Take MgGeAs2 (I-42d). Which pressure gives it a lattice parameter a of 5.831 Å, to within 0.005 Å? We'll find out by running LDA in VASP. We can't pick any setting we like. We can run at 0, 1.5, 3 and 4.5 GPa, and only there.

We start at 0 GPa. That gives 5.920 Å. Our value is too high. Because pressure usually shortens the lattice parameters, the next step is 3 GPa. It gives 5.853 Å.

The straight line through the last two results reaches the target near 4.0 GPa. So next is 4.5 GPa, the closest we have. That gives 5.828 Å. Close enough to 5.831 Å. We can stop.